At which strain along [001] under uniaxial stress does the minimum direct gap of Si7Ge (Amm2) come to 0.49 eV, within 0.01 eV? This is determined below with LDA in ABINIT. Prior to these calculations, the structures were relaxed with PBEsol. The settings considered here are restricted to -0.5, 0, +0.5 and +1 %.

A first calculation at 0 % gives 0.54 eV.

As the value lies above the target and one run alone does not indicate the trend, +0.5 % is tried next, giving 0.56 eV.

The change moved the value away from the target. A run on the opposite side, at −0.5 %, yields 0.49 eV.

The result is therefore sufficiently close to the target of 0.49 eV, and no further runs were needed.